At which biaxial strain in the (100) plane does the density of Al2CoNi (P4/mmm) come to 6.050 g/cm³, within 0.010 g/cm³? Calculations with PBEsol in VASP 6.6.1 are used to answer this. No runs can be made at settings other than -1.2, 0, +1.2 and +2.4 %.

Starting at 0 %, the result is 6.194 g/cm³. So far the result is too high. It is known that stretching a crystal usually lowers its density. This points to +1.2 % as the next setting, and it gives 6.130 g/cm³.

Fitting a straight line to the last two results puts the target near +2.7 %. The run is made at +2.4 %, the nearest available setting, giving 6.049 g/cm³. This run is within the tolerance. No further settings are tried.